## Lattice parameter a of NaNbSO2 (P4/mmm) as a function of pressure

This search varies the pressure for NaNbSO2 (P4/mmm). The target is a lattice parameter a of 3.87 Å, give or take 0.01 Å. The calculations use PBEsol in the unnamed plane-wave code. The settings available for runs are 0, 5, 10, 15 and 20 GPa, and no others.

We start at 0 GPa. The result is 3.91 Å. The current value is too high. The next setting follows from physics, because pressure usually shortens the lattice parameters. We choose 10 GPa. It yields 3.85 Å. The last two runs, joined by a straight line, hit the target near 6.7 GPa. The closest available setting is 5 GPa, which gives 3.88 Å. The result lies within the tolerance. No further runs are needed.

All runs described above are listed here in order.

| pressure (GPa) | a (Å) |
|---|---|
| 0 | 3.91 |
| 10 | 3.85 |
| 5 | 3.88 |